We searched for the thickness of a film with (11-20) faces at which MgZnO2 (R-3m) had an electron affinity of 3.43 eV, allowing a deviation of 0.02 eV. All runs used PBE in SIESTA 5.4.2. Before these calculations, the crystal structures had been relaxed with PBEsol. We could only run calculations at 4.5, 6, 7.5 and 9 Å, so we limited the search to these settings.

At 9 Å, the first calculation gave 3.35 eV.

We had started at one end of the range, and the result there was already too low. Because no setting lay further out on that side, the search could only continue in the other direction. The next run used 7.5 Å and returned 3.43 eV.

This was within the tolerance, so the search stopped here.